# Search among films that contain tin for a given surface energy

Which of 9 films that contain tin comes to a surface energy of 0.5 J/m², within 0.1 J/m²? Calculations with PBE in CP2K 2026.2, made one candidate at a time, answer this.

Earlier calculations provide the following values of the mean nearest-neighbour distance for the candidates.

```
candidate         crystal structure    film  mean nearest-neighbour distance (Å)
SnO2(100)                    rutile   7.2 Å                                2.066
SnPbSeS(11-20)                  R3m   8.5 Å                                2.743
SiSn2C(11-20)                  P3m1   3.9 Å                                2.200
Ni3Sn4(110)                    C2/m   7.8 Å                                2.581
Sn2SeS(11-20)                  R-3m   6.3 Å                                2.864
Li5Sn2(0001)                   R-3m  19.8 Å                                2.860
SnSiO4(010)                    Cmmm   6.4 Å                                1.866
SnS(010)                       Pnma   8.1 Å                                2.582
KSn2AsBr2(11-20)              P-6m2   8.3 Å                                2.982
```

Among films that contain tin, a larger mean nearest-neighbour distance has mostly gone with a lower surface energy in earlier results. This guided the choice of candidates.

I began with KSn2AsBr2(11-20), which gave 0.2 J/m². This is too low, so I turned to a crystal with a smaller mean nearest-neighbour distance: Ni3Sn4(110), whose mean nearest-neighbour distance is 2.581 Å. It gave 1.0 J/m². I estimated the required mean nearest-neighbour distance at about 2.832 Å with a straight line through the last two points. Li5Sn2(0001), at 2.860 Å, was the closest match left and gave 0.7 J/m². The value was too high. Sn2SeS(11-20) has a larger mean nearest-neighbour distance (2.864 Å) and gave 0.5 J/m². That places the crystal within the tolerance, and the search among the candidates ended there.